From 13 phosphorus-doped crystals that contain germanium, a crystal is to be identified whose maximum gap near the Fermi level is 0.388 eV, within 0.030 eV. The maximum gap near the Fermi level is obtained one candidate at a time from r2SCAN calculations in the unnamed plane-wave code. For each candidate, the change in volume per atom has already been calculated. The values are as follows.

| candidate | crystal structure | defect | change in volume (%) |
|---|---|---|---|
| BaGeB2O6 | R-3 | P-doped, cell of 40 atoms | 3.9 |
| CaGe2O5 | Pbam | P-doped, cell of 32 atoms | 5.1 |
| SiGe | wurtzite | P-doped, cell of 36 atoms | -0.8 |
| Ge3Sn | P3m1 | P-doped, cell of 36 atoms | -0.1 |
| CdCu2GeSe4 | I-42m | P-doped, cell of 32 atoms | -0.9 |
| Si12Ge3Sn | Cm | P-doped, cell of 48 atoms | -0.6 |
| Cu2GeTeS2 | Imm2 | P-doped, cell of 30 atoms | 0.0 |
| Si9Ge | Cm | P-doped, cell of 30 atoms | -0.8 |
| Cu2HgGeS4 | Pmn2_1 | P-doped, cell of 32 atoms | 0.2 |
| Si7Ge | Pmm2 | P-doped, cell of 32 atoms | -1.2 |
| GeSb2Te4 | R3m | P-doped, cell of 28 atoms | -3.4 |
| Ge2SnTe2Se | Cm | P-doped, cell of 24 atoms | -4.2 |
| Si3Ge4 | Imm2 | P-doped, cell of 28 atoms | -0.3 |

Since earlier results for phosphorus-doped crystals that contain germanium show that a larger change in volume per atom mostly accompanies a larger maximum gap near the Fermi level, this relation serves as a guide in choosing among the candidates.

The search begins with P-doped Si3Ge4. Its maximum gap near the Fermi level is calculated to be 0.473 eV.

As the value exceeds the target, the next candidate should have a smaller change in volume per atom. This is P-doped SiGe, at -0.8 %, which gives 0.373 eV.

The result matches the target of 0.388 eV within the tolerance, so this crystal is the one looked for, found after two runs.